Of 9 crystals of space group I-4, one is sought whose minimum optical phonon frequency is 103.8 cm⁻¹, within 3.0 cm⁻¹. Runs use SevenNet-l3i5+D3(BJ) in SevenNet, one candidate after another.

The bulk modulus of every candidate is already known from earlier calculations. The values are these.

| candidate | bulk modulus (GPa) |
|---|---|
| InCu2BSe4 | 70.5 |
| GaCu2BSe4 | 69.9 |
| Hf2SiGeO8 | 235.4 |
| ScBiO4 | 10.0 |
| AlCu2BSe4 | 72.8 |
| GaIn4P5 | 61.6 |
| Ge5SnN8 | 175.9 |
| GaIn4N5 | 140.1 |
| Zn4SiSnO8 | 108.8 |

Among crystals of space group I-4, a higher bulk modulus has mostly gone with a higher minimum optical phonon frequency in earlier results. The search uses this as a guide, within crystals of space group I-4. The first candidate is Hf2SiGeO8, with a minimum optical phonon frequency of 132.7 cm⁻¹. Since the value is too high, Ge5SnN8 is chosen for its lower bulk modulus of 175.9 GPa. Its result is 101.8 cm⁻¹. This crystal is the one sought. The search is complete after two runs.